### A crystal with a target minimum direct gap among crystals with the rock-salt structure

Among 8 crystals with the rock-salt structure, a crystal with a minimum direct gap of 2.280 eV is sought, with a tolerance of 0.200 eV. Each candidate is calculated in turn, using LDA (VWN) in FLEUR. The structures were not relaxed at the level used here. They were relaxed beforehand with r2SCAN.

Each candidate's mean atomic mass is already available. The values are given below.

| candidate | mean atomic mass (u) |
|---|---|
| LiF | 12.97 |
| GeTe | 100.11 |
| PbSe | 143.09 |
| SrO | 51.81 |
| CsI | 129.91 |
| PbTe | 167.40 |
| MgO | 20.15 |
| AlN | 20.49 |

The choice of candidates rests on earlier results for crystals with the rock-salt structure. In these, the minimum direct gap is mostly smaller where the mean atomic mass is higher.

The first calculation is for LiF. It yields a minimum direct gap of 9.080 eV. Since the result is too high, PbSe is chosen next for its higher mean atomic mass of 143.09 u. It yields 0.272 eV. Line through the last two results: mean atomic mass ≈ 113.43 u. Nearest candidate left is GeTe at 100.11 u. It gives 0.352 eV. Being below the target, this calls for a candidate with a lower mean atomic mass. SrO, at 51.81 u, gives 3.247 eV. The search closes here without a result. The rule that guided it, applied to the values obtained, calls for a mean atomic mass from 51.81 u to 100.11 u. No untried candidate lies in that range. Of the crystals computed, SrO came closest, with 3.247 eV.